**Finding the strain along [100] under uniaxial stress at which Ga2Tl2Te3Se (Fmm2) reaches a given density**

I looked for the strain along [100] under uniaxial stress at which the density of Ga2Tl2Te3Se (Fmm2) comes to 7.417 g/cm³, within 0.005 g/cm³, using PBEsol in GPAW. We can only run the calculations at -1.5, -0.75, 0, +0.75 and +1.5 %.

Starting at 0 % gives 7.380 g/cm³. The value so far is too low. Since stretching a crystal usually lowers its density, the next run was −0.75 %, which gave 7.404 g/cm³. Drawing a straight line through the last two results puts the target near −1.16 %. I ran the nearest setting, −1.5 %, and got 7.428 g/cm³. No setting reaches the target of 7.417 g/cm³ within the tolerance. The target lies between the results for −1.5 % and −0.75 %, which are neighbouring settings, but neither result is close enough. The closest is −1.5 %, at 7.428 g/cm³. A straight line between the two results reaches 7.417 g/cm³ at about −1.16 %.